At which biaxial strain in the (110) plane does the mean nearest-neighbour distance of HfN (zinc blende) hit 2.094 Å, within 0.001 Å? We find out by running PBEsol calculations in VASP. For this study, runs are limited to -1, 0, +1 and +2 %, with nothing in between.

Starting point: +2 %, which gives 2.114 Å. So far the result is too high. We know that stretching a crystal usually moves its atoms apart, so that points to 0 % as the next setting. It gives 2.105 Å.

Still short of the target after a step in the right direction, we continue to −1 %, which gives 2.094 Å. The search ends here, since this is within the tolerance. Total: three runs.